Maximum zone-centre phonon frequency without LO shift across crystals of space group Cm: searching for a target value

To find which of 14 crystals of space group Cm has a maximum zone-centre phonon frequency without LO shift of 430 cm⁻¹ within 30 cm⁻¹, I calculated the maximum zone-centre phonon frequency without LO shift for one candidate at a time with SevenNet-0 in SevenNet 0.13.0. Previous calculations have already provided the mean nearest-neighbour distance of all candidates, as shown here:

| candidate | mean nearest-neighbour distance (Å) |
|---|---|
| Sc2SiGeO7 | 1.764 |
| NaCo5O3F5 | 1.996 |
| Y2SiGeO7 | 1.796 |
| MgCd4Se2S3 | 2.707 |
| In6Sb2AsP3 | 2.634 |
| La2SiGeO7 | 1.825 |
| Si2Sn3 | 2.546 |
| Sc3AlO6 | 1.979 |
| Al2B3P2N3 | 1.697 |
| Si3Sn2 | 2.481 |
| MgMnGe2N4 | 1.897 |
| Al2In3BP6 | 2.297 |
| GeSn4Pb7 | 2.899 |
| Ga2SiGeO7 | 1.724 |

What helps in picking candidates is that, for crystals of space group Cm, earlier results mostly pair a larger mean nearest-neighbour distance with a lower maximum zone-centre phonon frequency without LO shift.

1. First up is GeSn4Pb7, with a maximum zone-centre phonon frequency without LO shift of 156 cm⁻¹.
2. We are below the target, so I chose Si3Sn2, which has a smaller mean nearest-neighbour distance (2.481 Å). The calculation gives 435 cm⁻¹.

So this crystal is the one, found after two runs.